To find out at which share of Ti replaced by Ni the lattice parameter a of Ti (hcp) equals 2.448 Å within 0.020 Å, a series of PBEsol runs was made in VASP. The available runs cover 0, 25, 62.5, 75 and 100 %, and nothing in between or beyond.

We start at 75 %, which gives 2.516 Å.

The target is lower than that, but one point isn't enough to know which way to go. A run at 25 % gives 2.712 Å.

A straight line through the last two runs reaches the target at about 92 %. The nearest available setting is 100 %, which gives 2.443 Å.

That counts as a match for the target, and the search ends here after three runs.